Which biaxial strain in the (001) plane gives TaNb2VO10 (P-4) a band gap of 2.39 eV? A deviation of up to 0.01 eV is accepted. The band gap is calculated with PBE in CP2K. The geometries come from an earlier relaxation with PBEsol. Calculations can be done for -3.6, -2.4, -1.2 and 0 % and for no other setting.

We start at 0 % and get 2.15 eV. The result is too low, and the first run sat at the edge of the range. So only one direction is left. Running -2.4 % gives 2.32 eV.

Assuming a straight line through the last two runs, the target falls at about -3.4 %. The nearest setting, -3.6 %, gives 2.39 eV. That is within the tolerance, so no further run is needed. Total: three runs.